The problem is to find which of 11 tin-doped crystals has a maximum gap near the Fermi level of 0.695 eV, within 0.040 eV. The maximum gap near the Fermi level is calculated with PBE+D3(BJ) in VASP 6.6.1, for one candidate at a time.

The change in volume per atom of each candidate is known from earlier calculations and is listed in the following table.

```
candidate       crystal structure                      defect  change in volume (%)
HfS2                    CdI2 type  Sn-doped, cell of 27 atoms                  0.89
BiSb3Te2Se4                    Pm  Sn-doped, cell of 30 atoms                 -0.62
Bi2Sb2Te3Se3                  R3m  Sn-doped, cell of 30 atoms                 -0.99
AlPS4                       P-42c  Sn-doped, cell of 24 atoms                  2.17
BiIO                       P4/nmm  Sn-doped, cell of 24 atoms                 -0.73
SbPO4                      P2_1/m  Sn-doped, cell of 24 atoms                  4.55
GaIn3S4                      P3m1  Sn-doped, cell of 32 atoms                  0.79
Al4TeSeS2                    P3m1  Sn-doped, cell of 32 atoms                 -0.35
Al2Cu2Bi2S3Cl8             P6_3/m  Sn-doped, cell of 34 atoms                 -0.21
Bi2TeSe2                     R-3m  Sn-doped, cell of 35 atoms                 -0.88
Sb2TeSeS                      R3m  Sn-doped, cell of 35 atoms                 -0.49
```

Earlier results for tin-doped crystals show that those with a larger change in volume per atom mostly have a larger maximum gap near the Fermi level as well. This guides the choice of the next candidate.

For Sn-doped BiIO, the first candidate, the maximum gap near the Fermi level is found to be 0.847 eV. Too high a value calls for a smaller change in volume per atom. The next candidate is Sn-doped Bi2Sb2Te3Se3, at -0.99 %, and it yields 0.273 eV. The value lies below the target, which points to a crystal with a larger change in volume per atom. For Sn-doped Bi2TeSe2, with -0.88 %, the result is 0.428 eV. With these results in hand, the search ends without a match. Taken together with the rule that guided the search, the evidence places the wanted crystal's change in volume per atom between -0.88 % and -0.73 %, yet none of the untried candidates falls in that interval. The closest value found was that of Sn-doped BiIO, at 0.847 eV.